Calculations with PBEsol in VASP are used to locate the biaxial strain in the (001) plane at which the density of states near the Fermi level of Fe2Co3Pt3 (P4mm) equals 0.844 states/eV per atom to within 0.005 states/eV per atom. Runs are available only at 0, +0.8, +1.6 and +2.4 %.

A first calculation at +1.6 % yields 0.887 states/eV per atom. This is too high, and one run does not show which way to go, so a second run is made at 0 %. It gives 0.831 states/eV per atom. The results at 0 % and +1.6 % lie on either side of the target. The run at +0.8 % in between gives 0.854 states/eV per atom. Between the adjacent settings 0 % and +0.8 % the result crosses 0.844 states/eV per atom, yet neither run is within the tolerance. Of the two, +0.8 % is closer, giving 0.854 states/eV per atom. A linear estimate puts the crossing at about +0.45 %.